Which biaxial strain in the (001) plane yields the wanted strain normal to the plane for NiPtRu2 (P4mm)

Task: find the biaxial strain in the (001) plane at which the strain normal to the plane of NiPtRu2 (P4mm) reaches 1.14 %, within 0.30 %. Calculations with PBE in VASP 6.6.1 answer this. The available settings are -2.4, -1.2, +1.2 and +2.4 %, and nothing in between can be run.

A first calculation at +1.2 % returns -1.29 %.

Because a crystal that is stretched in a plane usually gets thinner across it, a value that is too low calls for a move toward -1.2 %. There the result is 1.25 %.

Here the search ends, since the result is within the tolerance.

By interpolation between runs, about -1.10 % would give exactly 1.14 %.